This entry searches 13 crystals of space group R-3 that contain selenium for one whose lattice parameter a is 6.60 Å to within 0.10 Å. Candidates are calculated one after another with PBE, using VASP 6.6.1. For each candidate, the table gives the mean atomic mass, which is known in advance.

```
candidate    mean atomic mass (u)
VMnB2Se6                    60.13
Fe5CuSe6                    68.05
AlGaSe3                     66.72
Mn3SeO6                     33.98
FeMo6Se8                    84.22
NiMo6Se8                    84.41
La2CoNiSe6                  86.93
SmFe6Se8                    74.48
La2ZnNiSe6                  87.57
TmNi6Te6Se2                 96.31
GaInSe3                     84.29
Ni5CuSe6                    69.24
LaMo6Se8                    89.76
```

Within crystals of space group R-3 that contain selenium, previous results suggest that a higher mean atomic mass usually comes with a larger lattice parameter a, so the mean atomic mass serves as a guide. First to be calculated is GaInSe3, which comes out at 6.79 Å. As the result is too high, the search moves to a lower mean atomic mass and takes FeMo6Se8 (84.22 u), which comes out at 9.72 Å. The result for FeMo6Se8 moved away from the target, against the rule of thumb, so the mean atomic mass is clearly not all that counts. The search continues nonetheless. As the result is too high, the search moves to a lower mean atomic mass and takes VMnB2Se6 (60.13 u), which comes out at 6.16 Å. The last two results, taken on a straight line, point to a mean atomic mass of about 63.11 u, so AlGaSe3 is chosen, whose mean atomic mass of 66.72 u is closest among those left. It gives 6.53 Å. The value is close enough to the target of 6.60 Å, so the search ends with this crystal.